## Finding a crystal with a wanted band gap among crystals that contain gallium

Using VASP 6.6.1 with HSE06, the band gap is calculated for one candidate at a time, to find which of 10 crystals that contain gallium has a value of 2.94 eV, within 0.10 eV. A separate method, PBEsol, was used to relax the crystal structures before these calculations were made.

The table below lists the known mean atomic mass for each of the candidates.

```
candidate      structure  mean atomic mass (u)
Ga4InP5            I-4m2                 54.86
GaIn3N4             P3m1                 58.78
Lu4ScAl2GaO12         R3                 53.03
K4TaGaCl12          R-3m                 46.25
Ga3InAs4           P-43m                 77.96
YGa2InN4           P-42m                 49.90
Al2GaInO6          P-3m1                 33.45
Sc2GaN3           I4/mmm                 33.61
Sc2AlGaIn2N6          Cm                 41.69
Al2Ga2Sb3As           Cm                 79.20
```

Among crystals that contain gallium, the band gap has mostly been found to decrease as the mean atomic mass becomes higher in earlier results, so this helped decide which candidate to try next.

For the first candidate, K4TaGaCl12, the calculated band gap is 2.59 eV.

The result lies below the target, so Sc2AlGaIn2N6 is tried next, as its mean atomic mass is lower (41.69 u). It gives 2.95 eV.

With this value inside the tolerance, this crystal is the one that was looked for.